For 9 crystals of space group Cm that contain tin, the formation energy is computed candidate by candidate with vdW-DF-C09 in SIESTA until one reaches 0.1254 eV/atom within 0.0200 eV/atom. For each candidate, the volume per atom is available from earlier calculations and is given in the table below.

| candidate | volume per atom (Å³) |
|---|---|
| SnPb | 38.87 |
| SiSn | 27.39 |
| TiSn2TeSeS4 | 24.21 |
| SiGe2Sn | 25.56 |
| Si3Sn4Pb | 30.17 |
| SiSn2Pb | 32.87 |
| Ni3Sn3Sb | 17.95 |
| Si2GeSn5 | 29.98 |
| SiSn4Pb3 | 35.88 |

Candidates are ordered using a trend found earlier for crystals of space group Cm that contain tin, in which a larger volume per atom mostly goes with a higher formation energy. The search starts with SiSn4Pb3: 0.2394 eV/atom. This is above the target, so the next candidate has a smaller volume per atom: SiSn2Pb, with a volume per atom of 32.87 Å³. It gives 0.2234 eV/atom. Since the result is too high, the next candidate has a smaller volume per atom. Si3Sn4Pb, with 30.17 Å³, gives 0.2115 eV/atom. The next candidate, SiSn, has a smaller volume per atom of 27.39 Å³, chosen because the last result was too high. Its result is 0.1298 eV/atom. As this result lies within tolerance of the target value, this crystal is the one sought.